**Target ionisation energy among films that contain gallium**

Goal: an ionisation energy of 5.68 eV, within 0.04 eV, among 9 films that contain gallium. One candidate per run, calculated with PBE in GPAW. Each candidate's mean nearest-neighbour distance, as obtained in earlier calculations, is given here.

| candidate | crystal structure | film | mean nearest-neighbour distance (Å) |
|---|---|---|---|
| Ga5SbAs4(010) | Cm | 8.3 Å | 2.50 |
| Al2GaP3(11-20) | P3m1 | 7.7 Å | 2.36 |
| Ga4InAs5(100) | Imm2 | 8.3 Å | 2.50 |
| GaInAs2(11-20) | R3m | 8.4 Å | 2.53 |
| AlGaSe3(010) | Cc | 13.7 Å | 2.39 |
| BaGa2As2(010) | P2_1/c | 20.2 Å | 2.66 |
| GaCuS2(110) | I-42d | 3.8 Å | 2.25 |
| AlGaInAs3(100) | Imm2 | 8.3 Å | 2.51 |
| CsGaS2(001) | C2/c | 11.0 Å | 2.60 |

Earlier results for films that contain gallium indicate that those with a larger mean nearest-neighbour distance mostly have a lower ionisation energy, and the search uses this.

Starting with GaInAs2(11-20), the result is 4.97 eV.

Since the value is too low, the next candidate is Al2GaP3(11-20), whose mean nearest-neighbour distance is smaller (2.36 Å). Result: 5.66 eV.

This crystal is the one sought, and the search ends.